### Going through crystals that contain oxygen to match a Young's modulus

Here we have 9 crystals that contain oxygen, and we want the one whose Young's modulus is 239.6 GPa, give or take 6.0 GPa. The Young's modulus of each candidate gets calculated with SOGGA in VASP, one after the other. Here is the volume per atom for every candidate, taken from earlier calculations:

| candidate | structure | volume per atom (Å³) |
|---|---|---|
| Hf2SiGeO8 | I-4m2 | 11.1 |
| TeSeO6 | R-3 | 10.5 |
| Y3AlO6 | R3 | 12.4 |
| Zr2SiGeO8 | I-4m2 | 11.3 |
| W2S5O | I4/mmm | 22.5 |
| ZrHfSiGeO8 | I-4m2 | 11.2 |
| YAl3O6 | R3 | 9.6 |
| LaLuO3 | P-6m2 | 19.5 |
| LaScO3 | P-6m2 | 18.2 |

Going by earlier results for crystals that contain oxygen, those whose volume per atom is larger mostly have a Young's modulus that is lower. That steers the next pick.

We start with LaScO3, whose Young's modulus comes out as 102.7 GPa. This undershoots. The search turns to YAl3O6, whose volume per atom is smaller at 9.6 Å³. The result is 273.9 GPa. Drawing a straight line through these two points, the target falls near a volume per atom of 11.3 Å³. Closest among the remaining crystals is Zr2SiGeO8 (11.3 Å³), which gives 241.8 GPa. So the search is over, since this crystal is the one being looked for.